## Finding the share of Zn replaced by In at which Zn4SeS3 (Pm) reaches the wanted lattice parameter c

The task is to find the share of Zn replaced by In at which Zn4SeS3 (Pm) has a lattice parameter c of 6.77 Å, within 0.01 Å. I use PET-OMat-S+D3(BJ) calculations in UPET for it. Keep in mind that the setup allows 0, 6.25, 12.5 and 25 % and nothing else.

At 6.25 %, the first run comes out at 6.69 Å. Too low so far, and one point does not show which way to move. A second run at 0 % gives 6.66 Å. From the last two runs, a linear estimate gives about 22.9 %. The nearest available setting is 25 %, and there I get 6.90 Å. Going by a straight line through the last two points, the target lies at about 11.5 %. So I take 12.5 %, the nearest setting, which gives 6.77 Å. It falls within the tolerance, which ends the search after four runs.